**Finding the strain along [010] under uniaxial stress at which NbWMo2S8 (Cm) reaches a target mean nearest-neighbour distance**

At which strain along [010] under uniaxial stress does the mean nearest-neighbour distance of NbWMo2S8 (Cm) reach 2.426 Å, within 0.001 Å? This section answers the question with GFN1-xTB calculations in tblite. Calculations are available only at -2.4, -1.2, 0, +1.2 and +2.4 %.

The search starts at 0 %, where the result is 2.429 Å. So far the value is too high. It is known that stretching a crystal usually moves its atoms apart. The next run accordingly used -2.4 % and obtained 2.422 Å. From a linear estimate through the last two points, the target lies at about -1.0 %. The next run therefore uses -1.2 % and gives 2.426 Å. This meets the target 2.426 Å within the tolerance, and no further run is needed.

All runs described in this section are collected in the following table, in the order in which they were performed.

| strain (%) | mean nearest-neighbour distance (Å) |
|---|---|
| 0 | 2.429 |
| -2.4 | 2.422 |
| -1.2 | 2.426 |